The bulk modulus of ZnO (zinc blende) and the share of Zn replaced by Mg that delivers it

Calculations with PBEsol, run in VASP, are used to find the share of Zn replaced by Mg that brings the bulk modulus of ZnO (zinc blende) to 145 GPa, allowing 1 GPa either way. Any answer has to come from a short list, since runs are available at 0, 25, 50, 75 and 100 % and nowhere in between.

Starting at 100 %, we obtain 122 GPa.

The search began at an extreme setting, and the result came out too low. That leaves settings on one side only. Trying 75 % next gives 127 GPa.

That moved in the right direction but fell short, so we go further, to 50 %, and get 133 GPa.

The direction was right but the step too short, so the next run goes further, to 25 %, and yields 139 GPa.

The change was in the right direction, though too small. Pushing on to 0 % gives 145 GPa.

This falls within the tolerance of the target, and the search ends after five runs.